At which strain along [001] under uniaxial stress the mean nearest-neighbour distance of MgZnO2 (Pmmn) comes to 2.0846 Å, within 0.0010 Å, is settled here by calculations with r2SCAN in VASP. Within this work, runs are possible at 0, +1.2, +2.4 and +3.6 % and at no other settings.

First, +1.2 % is tried, giving 2.1052 Å. Since the value is too high and one run alone cannot show the direction, a second run follows at +3.6 %, giving 2.0853 Å. The tolerance is satisfied at this point, which concludes the search.